### Screening crystals of three elements by formation energy

Target: a formation energy of -2.175 eV/atom, give or take 0.100 eV/atom. Candidates: 11 crystals of three elements. Method: SevenNet-l3i5 in SevenNet, one crystal per run. Here is the mean nearest-neighbour distance of each candidate, known from earlier calculations:

```
candidate          mean nearest-neighbour distance (Å)
MnCrS2 (P4/mmm)                                   2.52
LiCuO (I4/mmm)                                    1.90
ZrWN (P4/nmm)                                     2.29
Rb3NbO8 (I-42m)                                   1.90
Mg14ZnSb (P-6m2)                                  3.11
ZrHfO4 (P2_1)                                     2.10
CoRu2Si6 (P-3m1)                                  2.36
CeZr3O8 (Pm-3m)                                   2.25
La2In8Co (P4/mmm)                                 3.08
Ca3As2O8 (R-3m)                                   1.85
CoMoSi4 (P4/mmm)                                  2.41
```

In earlier results for crystals of three elements, mean nearest-neighbour distance and formation energy mostly rise together: a larger mean nearest-neighbour distance, a higher formation energy. That tells us where to look.

MnCrS2 first. Its formation energy is -0.477 eV/atom. Since that is too high, we pick a crystal with a smaller mean nearest-neighbour distance, namely LiCuO at 1.90 Å. It gives -1.201 eV/atom. The result is above the target, so we move to a smaller mean nearest-neighbour distance. Ca3As2O8 has 1.85 Å and gives -2.235 eV/atom. That matches the target of -2.175 eV/atom, so this crystal is the one, found after three runs.